## Finding a wanted maximum atomic spin moment among films that contain barium

Among 12 films that contain barium, one with a maximum atomic spin moment of 2.554 μB is sought. The tolerance is 0.090 μB. Candidates are calculated one after the other with PBEsol in the unnamed plane-wave code.

Earlier calculations give the mean nearest-neighbour distance of each candidate. The table lists them.

```
candidate            crystal structure                     film  mean nearest-neighbour distance (Å)
Ba3Mn6Sb2P4(101)                     –  11 Å, Sb at the surface                                 2.46
BaFe2Se3(001)                     Pnma                    8.9 Å                                 2.45
BaMn2P2(101)                    I4/mmm                   10.8 Å                                 2.42
Ba3Mn6As2P4(101)                     –  11 Å, As at the surface                                 2.44
Ba2CuP2Se2O6(001)                    –  13 Å, Se at the surface                                 1.85
BaCuF4(010)                     Cmc2_1                   14.3 Å                                 2.08
Ba3IrO6(010)                      C2/m                   12.0 Å                                 2.13
Ba2CoAg2Se2O2(100)              I4/mmm                    8.1 Å                                 2.35
Ba2CuP2S2O6(001)                     –   13 Å, S at the surface                                 1.82
Ba3Ni3Cl4F14(11-20)                  –  11 Å, Cl at the surface                                 2.01
BaY2NiO5(100)                     Immm                    3.7 Å                                 2.15
Ba2TiMnSe6(10-10)                P-3m1                    6.0 Å                                 2.62
```

Earlier results cover films that contain barium. In them, a larger maximum atomic spin moment usually accompanies a larger mean nearest-neighbour distance. That trend guides which candidate comes next.

1. The search starts with Ba3Ni3Cl4F14(11-20). The result is 0.840 μB.
2. That is too low. The next candidate has a larger mean nearest-neighbour distance. It is Ba3Mn6Sb2P4(101), with a mean nearest-neighbour distance of 2.46 Å. It gives 2.722 μB.
3. Drawn straight through the last two results, the line meets the target near 2.42 Å in mean nearest-neighbour distance. BaMn2P2(101) comes nearest of the rest, at 2.42 Å. The value is 2.561 μB.

This is the crystal sought. The search is complete.